The search described here concerns the biaxial strain in the (11-20) plane at which the minimum direct gap of ZnS (wurtzite) attains 2.237 eV, allowing a deviation of 0.005 eV. It relies on calculations with PBEsol, run in GPAW. Calculations can be performed only at the following settings: -3, -2, -1 and 0 %.

The first run, at -2 %, gives 2.223 eV. As the value is too low and the direction of change is not yet known, a second run at -3 % is performed, with a result of 2.248 eV. Between the neighbouring settings -3 % and -2 % the computed value passes through the target of 2.237 eV, but neither calculation comes within the tolerance. The best available result is that of -3 %, at 2.248 eV, while a linear estimate between the two places the target near -2.6 %.